Question: which of 8 crystals of space group P-6m2 that contain ruthenium reaches a net spin moment per atom of 0.125 μB, to within 0.020 μB? Candidates are run one after another with PBEsol in VASP. Earlier calculations give the mean nearest-neighbour distance of each candidate, listed below.

| candidate | mean nearest-neighbour distance (Å) |
|---|---|
| Al2Co3Ru3 | 2.56 |
| CoNiRu2 | 2.51 |
| NbRuBr2N2 | 2.19 |
| Co2NiRu | 2.46 |
| CoRu2Mo | 2.57 |
| CoRu7 | 2.59 |
| Co6RuW | 2.46 |
| CoRu | 2.50 |

Earlier results for crystals of space group P-6m2 that contain ruthenium show that those with a larger mean nearest-neighbour distance mostly have a smaller net spin moment per atom. This helps decide which candidate to try next.

We start with CoRu2Mo, which gives 0.327 μB. The result is above the target, so the next candidate should have a larger mean nearest-neighbour distance. CoRu7, with 2.59 Å, comes out at 0.123 μB. This crystal is the one we were after, and the search ends.